The task is to find the share of Ga replaced by Al at which the entropy at 298 K of GaP (zinc blende) reaches 25.7 J/(K·mol of atoms), within 0.3 J/(K·mol of atoms). Calculations with PET-OMAD-S in UPET 0.3.1 answer this. Calculations are available only at 0, 25, 50, 75 and 100 %.

The starting point is 50 %. There the value is 24.3 J/(K·mol of atoms). The target is higher than this. To learn which way to go, a second run is made at 0 %. It yields 27.1 J/(K·mol of atoms). The last two runs define a straight line. It meets the target at about 25 %. The next run is at 25 %, the nearest available setting, and gives 25.7 J/(K·mol of atoms). The tolerance is met. The search took three runs in total.